The aim is to find which of 9 crystals that contain germanium has a density of 7.31 g/cm³, within 0.20 g/cm³. The density is calculated for one candidate at a time, with rSCAN in VASP.

The mean atomic mass of each candidate is already known and listed below.

| candidate | structure | mean atomic mass (u) |
|---|---|---|
| Ge5SnPb4 | I-4 | 131.07 |
| Si4Ge5Sn | I-4 | 59.42 |
| HfGeO4 | I-4m2 | 52.52 |
| SiGe | zinc blende | 50.36 |
| GePb | zinc blende | 139.91 |
| SrSi2Ge2 | P-3m1 | 57.81 |
| Ni2PdPtSi2Ge2 | Pm | 77.54 |
| CoNi2PtSi2Ge2 | Pm | 71.60 |
| Ge3Sn | P3m1 | 84.15 |

Earlier results for crystals that contain germanium show that those with a higher mean atomic mass mostly have a higher density. This guides the choice of candidates.

The first candidate is SrSi2Ge2. Its density comes out as 4.18 g/cm³. Since the result is too low, Ge5SnPb4 is chosen next for its higher mean atomic mass of 131.07 u. It yields 6.90 g/cm³. A result that is too low calls for a higher mean atomic mass. The candidate GePb has 139.91 u. It yields 7.22 g/cm³. The target was 7.31 g/cm³, and this result lies within the tolerance. This crystal is therefore the one that was sought.